Tuning the Fermi velocity of NbMoN2 (P-6m2) by strain along [0001] under uniaxial stress

The question is at which strain along [0001] under uniaxial stress the Fermi velocity of NbMoN2 (P-6m2) reaches 3.735 ×10⁵ m/s, within 0.020 ×10⁵ m/s. We answer it with PBE calculations in Quantum ESPRESSO. Only the settings -1.6, -0.8, 0, +0.8 and +1.6 % can be used here, so any value in between has to be judged from these runs.

A first calculation at -0.8 % returns 3.948 ×10⁵ m/s. That is too high, and a single run does not tell us which way to move. A second run at -1.6 % gives 4.045 ×10⁵ m/s. A straight line through the last two runs reaches the target at about +0.96 %. The nearest available setting is +0.8 %, which gives 3.722 ×10⁵ m/s. This falls inside the tolerance, so no further runs are needed. In total the search took three runs.